We have 12 crystals that contain titanium and want the one whose density of states near the Fermi level is 0.45 states/eV per atom, give or take 0.02 states/eV per atom. Using PBEsol in VASP 6.6.1, we compute the density of states near the Fermi level candidate by candidate. Here is the volume per atom for each candidate, taken from earlier calculations.

```
candidate	structure	volume per atom (Å³)
TiFeO3	Cmcm	9.510
Ti2TaNbN4	Pmm2	9.892
TiTaSiGe	Pm	15.314
Ti2SiPb	P-6m2	19.214
TiV2W	Heusler	14.332
HfTi3NbN5	R3m	9.971
HfTiRu4Si4	P4/mmm	14.997
TiAg3	I4/mmm	16.440
TiMo3C4	C2/m	10.065
HfTiAg3	P4mm	17.338
TiAlTlAs2	P-4m2	24.656
TiAg	CsCl type	16.861
```

Among crystals that contain titanium, a larger volume per atom mostly goes with a higher density of states near the Fermi level, according to earlier results. That helps us pick the next candidate.

1. Starting with TiAg3, we get 0.80 states/eV per atom.
2. The value is too high. Going to a smaller volume per atom, the next candidate is TiMo3C4 at 10.065 Å³, giving 0.44 states/eV per atom.

This is the crystal we were looking for, found after two runs.